Of 10 crystals of space group Amm2, which reaches an effective electron mass of 0.28 mₑ, within 0.07 mₑ? Calculations with GLLB-SC in GPAW 26.7.0 answer this, one candidate at a time. The structures used here were relaxed with r2SCAN in advance. Values of the band gap, taken from earlier calculations, are listed for all candidates.

```
candidate,band gap (eV)
Si22SnC,0.729
ZnCd3Te3Se,1.266
SnPbO3,2.871
KScHf2O6,6.384
KHf2AsO6,6.088
Sr2HfTiO6,4.906
HfPN3,2.416
RbScHf2O6,6.391
HfPbO3,4.794
ZrPN3,2.125
```

Among crystals of space group Amm2, those with a larger band gap have mostly had a larger effective electron mass in earlier results, and the search uses this.

Starting with RbScHf2O6 gives an effective electron mass of 1.76 mₑ. This is too high, so the next candidate has a smaller band gap: SnPbO3, with 2.871 eV. It gives 0.31 mₑ. This is within the tolerance, and the search stops at this crystal after two runs.